At which pressure does NbAl2 (I4/mmm) have a Fermi velocity of 5.355 ×10⁵ m/s, within 0.020 ×10⁵ m/s? To be answered by r2SCAN calculations in the unnamed code. Runs are available only at 0, 3, 6 and 9 GPa.

Initial setting 0 GPa, result 5.234 ×10⁵ m/s.

Result of the first run is below the target. That run already sat at the limit of the range, so the search can only move one way. 6 GPa gives 5.464 ×10⁵ m/s.

From a linear fit to the last two runs, target near 3.2 GPa. Closest setting 3 GPa gives 5.350 ×10⁵ m/s.

This is within the tolerance around the target of 5.355 ×10⁵ m/s, so the search ends here after three runs.